### Tuning the volume per atom of LiZnP (half-Heusler) through the pressure

The aim of this part of the work was to locate the pressure for which the volume per atom of LiZnP (half-Heusler) equals 14.9 Å³ within a tolerance of 0.1 Å³. The calculations were carried out with PET-MAD-S 1.6 in UPET. Since runs are possible only at 0, 3, 6, 9 and 12 GPa, the answer is restricted to these values.

The search started from 0 GPa, which gives a value of 15.5 Å³.

It is known that pressure lowers the volume per atom. As the current result was too high, this pointed to 3 GPa as the next setting, and the run there gave 14.9 Å³. The result is thus within the tolerance, and the search concluded after two runs in total.